We search for the biaxial strain in the (001) plane that brings the in-plane stress of Ti3IrSi4 (Pm) to -2.340 GPa ± 0.200 GPa. All runs use PBE in SIESTA. The choice of setting is limited to -1, -0.5, +0.5 and +1 %.

The first run, at +1 %, gives 2.264 GPa. So far the value is too high. We know that more stretching needs more tensile stress. The search therefore moves to +0.5 % and obtains 1.135 GPa.

From a straight line through the last two points, the target lies at about -1.04 %. The run at -1 % gives -2.276 GPa. The result meets the target of -2.340 GPa within the tolerance. The search ends after three runs.